For MgZnSi2N4 (P2_1), the strain along [001] under uniaxial stress that gives a mean nearest-neighbour distance of 1.818 Å within 0.001 Å is determined with MACE-MPA-0, using MACE. No settings other than -4.5, -3, -1.5 and 0 % can be used for runs.

A value of 1.834 Å results from the initial run at 0 %. Because stretching a crystal usually moves its atoms apart, and the value so far is too high, the search was moved to -1.5 %. A value of 1.830 Å was found. Since the target was approached but not reached, the next run is made further on, at -3 %, giving 1.824 Å. From a straight line through the two most recent results, the target is expected near -4.5 %. At -4.5 %, the closest available setting, 1.818 Å is obtained. This is within the tolerance, and the search ends after four runs.